Among 15 crystals of space group R3m, we look for one with a volume per atom of 21.5 Å³ within 0.9 Å³. The volume per atom is calculated for one candidate at a time with PBEsol in GPAW 26.7.0.

Below, each candidate is listed with its known mean atomic mass.

```
candidate,mean atomic mass (u)
SiSn2Pb,118.2
Y2Pd2SiTe,91.1
Si2GeN4,26.4
K2TeBr3Cl3,61.3
CuSbTe2,110.1
Cs4SnTeS3,97.1
LiFe6Si2Ge2,49.4
MgRuP2,46.8
CuBiTeSe,119.8
CdSnO3,55.8
TiTaW5Mo,155.5
TaVCN,64.5
Hf2CN,95.7
RuSnAs2,92.4
GePb3Te4,150.6
```

We rely on a trend found in earlier results for crystals of space group R3m. A higher mean atomic mass there mostly comes with a larger volume per atom. This trend informs which candidate to try.

The first calculation, for RuSnAs2, gives 23.6 Å³. Too high a result calls for a lower mean atomic mass. The candidate Y2Pd2SiTe, at 91.1 u, gives 21.9 Å³. This crystal is the one that was sought. Its value matches the target of 21.5 Å³ within the tolerance.